### Looking through crystals of space group C2 that contain oxygen for a set value of bulk modulus

Aim: find among 8 crystals of space group C2 that contain oxygen one whose bulk modulus is 38 GPa, within 5 GPa. Candidates are run one by one with PBEsol in Quantum ESPRESSO 7.5.

The table below gives the volume per atom of every candidate, taken from earlier calculations.

| candidate | volume per atom (Å³) |
|---|---|
| Ga3As2PO12 | 13.5 |
| GeC3O8 | 8.9 |
| Si2GeSnO8 | 15.2 |
| YScSi2O7 | 12.1 |
| Ga3AsP2O12 | 13.2 |
| Li4ZrTiO6 | 9.2 |
| Si2CO6 | 10.3 |
| ScInSi2O7 | 11.7 |

Earlier results for crystals of space group C2 that contain oxygen show that those with a larger volume per atom mostly have a lower bulk modulus, which guides the choice here. The calculation for ScInSi2O7, the first candidate, gives 164 GPa. Since that is too high, Si2GeSnO8 is run next for its larger volume per atom (15.2 Å³). It gives 15 GPa. Too low. Moving to a smaller volume per atom, we try Ga3As2PO12 (13.5 Å³), which gives 36 GPa. This crystal meets the target of 38 GPa, so no further candidates need checking.